Which of 10 crystals of three elements has a formation energy of -1.437 eV/atom, within 0.030 eV/atom? To answer this, I calculated the formation energy of one candidate after another with PBE in VASP.

The table below gives the known mean atomic mass for every candidate.

```
candidate,structure,mean atomic mass (u)
Nb5Ni4Si4,I4/m,62.4
TmFe2Ni,P6_3/mmc,84.8
Al5GaAs6,Pmm2,54.5
YVSi3,P6_3/mmc,44.8
Sc4In3N7,C2/m,44.5
PdPtGe,Pm,124.7
V4Ni3P8,P-4m2,41.8
Os2BSb,P2_1,128.3
Nd2Mn3Ga9,Cmcm,77.2
CuCrO2,R-3m,36.9
```

For crystals of three elements, earlier calculations show that the formation energy mostly rises with the mean atomic mass: a higher mean atomic mass usually comes with a higher formation energy. This guided my choice.

The formation energy of PdPtGe, the first candidate, is -0.441 eV/atom. Because this is too high, I picked Al5GaAs6 next, with a lower mean atomic mass (54.5 u). The calculation yields -0.463 eV/atom. The value is above the target. Moving to a lower mean atomic mass, I calculated V4Ni3P8, whose mean atomic mass is 41.8 u, and found -0.486 eV/atom. Since the result exceeds the target, the next candidate has a lower mean atomic mass. I took CuCrO2 (36.9 u) and obtained -1.440 eV/atom. With this result, the crystal meets the target value -1.437 eV/atom, and no further candidates were needed.